The aim of this search is to find which of 10 crystals that contain aluminium has a band gap of 2.5 eV, within 0.1 eV. The band gap is calculated with revPBE in PySCF for one candidate at a time. The crystal structures were not relaxed with the method used for the properties but, in a preceding step, with PBEsol. For all candidates the mean atomic mass is available in advance, as shown below.

```
candidate   structure  mean atomic mass (u)
ScAl3N4          P3m1                 22.74
AlGa2BP4           Pm                 37.64
Al2GaAs3         P3m1                 58.08
Al2GaSb3         P3m1                 81.49
Al2GaP3          P3m1                 36.10
YAl3N4           P3m1                 28.23
Al3As2P          P3m1                 43.63
Al3Ir      Cu3Au type                 68.29
Al2GaBi3         P3m1                125.10
AlGa5N6          P3m1                 38.30
```

Among crystals that contain aluminium, earlier results show that those with a higher mean atomic mass mostly have a smaller band gap. This trend guided the choice of candidates.

1. The first calculation is made for ScAl3N4 and gives 3.1 eV.
2. As this is above the target, the next candidate is AlGa2BP4, whose mean atomic mass of 37.64 u is higher. Its calculation yields 0.8 eV.
3. A straight line through the last two results puts the target at a mean atomic mass of about 26.63 u. Of the remaining candidates, YAl3N4 comes nearest, with 28.23 u, and it gives 2.5 eV.

This value meets the target within the tolerance, so this crystal is the one being looked for.